For BeO (wurtzite), we look for the pressure that gives a band gap of 9.1 eV within 0.1 eV. Each run is a calculation with SCAN in VASP 6.6.1. Each run must use one of the following settings: 0, 5, 10 and 20 GPa.

The run at 0 GPa serves as a starting point and gives 8.6 eV.

An extreme setting was tried first. Its result falls short of the target, which leaves settings on one side only. Next: 5 GPa, with 8.8 eV.

A straight line through the last two runs reaches the target at about 12.5 GPa. The nearest available setting is 10 GPa, which gives 9.1 eV.

Since this is within the tolerance, the search is complete.